# Which of the crystals that contain gallium meets a set formation energy

Among 11 crystals that contain gallium, one with a formation energy of -1.7323 eV/atom, within 0.0600 eV/atom, was sought. Candidates were calculated one after another with PBEsol in VASP 6.6.1. Values of mean nearest-neighbour distance for all candidates were available from earlier calculations and are tabulated below.

| candidate | structure | mean nearest-neighbour distance (Å) |
|---|---|---|
| Sc5GaN6 | C2/m | 2.20 |
| Al3Ga2BAs6 | P31m | 2.29 |
| Al4GaN5 | Imm2 | 1.90 |
| Ga3InAsP3 | Cm | 2.38 |
| Ga6Sb5As | Pm | 2.58 |
| Al5Ga2In3As10 | Pm | 2.48 |
| Zn2AlGa3O8 | R-3m | 1.95 |
| Al2GaCu2 | P3m1 | 2.46 |
| Ga2CdTe4 | I-4 | 2.66 |
| GaPt2Sb | Pmn2_1 | 2.58 |
| Ga3O4 | Fd-3m | 2.02 |

The choice of candidates followed a trend seen in earlier results for crystals that contain gallium: where the mean nearest-neighbour distance was larger, the formation energy was mostly higher as well.

The search began with Zn2AlGa3O8, which gave -2.0948 eV/atom.

The result lay below the target. The next candidate, Ga3O4, had a larger mean nearest-neighbour distance (2.02 Å) and gave -1.7128 eV/atom.

With this result inside the tolerance, the crystal was identified and no further candidates were examined. The search used two runs.